Among 14 crystals that contain molybdenum, the aim is to find a crystal with a maximum zone-centre phonon frequency without LO shift of 782.51 cm⁻¹, within 7.00 cm⁻¹. Each candidate is calculated in turn, using HSE06 in the unnamed code. The following table gives the volume per atom of the candidates, taken from calculations made earlier.

| candidate | structure | volume per atom (Å³) |
|---|---|---|
| V5Mo3 | P4/mmm | 13.80 |
| Pt4Mo | I4/m | 15.00 |
| Nb5Mo3 | P4/mmm | 16.74 |
| NbVMo2 | F-43m | 15.27 |
| Ti2AlMo | P4/mmm | 15.97 |
| Nb2Fe3Mo | R-3m | 13.40 |
| TiNbMo2 | F-43m | 15.99 |
| AlCu2Mo | P4/mmm | 13.17 |
| Nb5WMo4 | P4/mmm | 16.48 |
| HfMoSi2C4 | P3m1 | 12.18 |
| WMo3 | Immm | 15.52 |
| VMo3 | Fm-3m | 14.76 |
| VMoSi4 | C2/m | 12.85 |
| VMo | CsCl type | 14.07 |

For crystals that contain molybdenum, a larger volume per atom has mostly been found together with a lower maximum zone-centre phonon frequency without LO shift in earlier results. The search uses this to decide which candidate to calculate next.

Beginning with VMo, the workflow obtains a maximum zone-centre phonon frequency without LO shift of 307.46 cm⁻¹.

Since the result lies below the target, a crystal with a smaller volume per atom is taken next: VMoSi4, at 12.85 Å³, which gives 434.10 cm⁻¹.

This is too low, so the next candidate should have a smaller volume per atom. The choice is HfMoSi2C4, whose volume per atom is 12.18 Å³, and it gives 783.91 cm⁻¹.

With this value the crystal meets the requirement, and no further candidates need to be calculated.